Calculations with mBJ in VASP 6.6.1 are used to identify which of 9 crystals that contain phosphorus reaches a band gap of 1.971 eV, within 0.070 eV, by taking the candidates one at a time. It should be kept in mind that the geometries come from a prior relaxation with PBE.

Below, the candidates are listed together with their mean atomic mass, which is already known.

```
candidate             mean atomic mass (u)
Fe3PO7 (R3m)                         28.23
AlP (wurtzite)                       28.98
AlGa2AsP2 (P3m1)                     50.55
Ag3PSe3 (R3c)                        84.50
Ga3PN2 (Imm2)                        44.69
Al3Ga2InP6 (Cm)                      43.42
Li3PS4 (I-42m)                       22.50
Al2GaInAsP3 (Ima2)                   50.79
ZnSnAsP (I2_12_12_1)                 72.50
```

The choice of candidates is guided by what earlier results show for crystals that contain phosphorus, namely that those with a higher mean atomic mass mostly have a smaller band gap.

Our first calculation is for Li3PS4, and it returns a band gap of 3.900 eV. Since the value lies above the target, we turn to a crystal with a higher mean atomic mass, namely Al2GaInAsP3 with 50.79 u, and obtain 2.003 eV. This is within the tolerance around the target of 1.971 eV, so the crystal sought has been found.